**Finding the share of Ni replaced by Pt that gives Ni8Si3Ge (Pm) a chosen formation energy**

The question is which share of Ni replaced by Pt brings the formation energy of Ni8Si3Ge (Pm) to -0.486 eV/atom, within 0.002 eV/atom. Calculations with PBE in VASP 6.6.1 answer it. Runs are possible only at 0, 12.5, 62.5, 75 and 100 %.

The search starts at 12.5 %. The result is -0.491 eV/atom. Too low. A probe at 75 % is needed to find the direction. It yields -0.520 eV/atom.

A straight line through the last two runs reaches the target near 2 %. The nearest available setting is 0 %. It gives -0.486 eV/atom. This is within the tolerance. The search ends.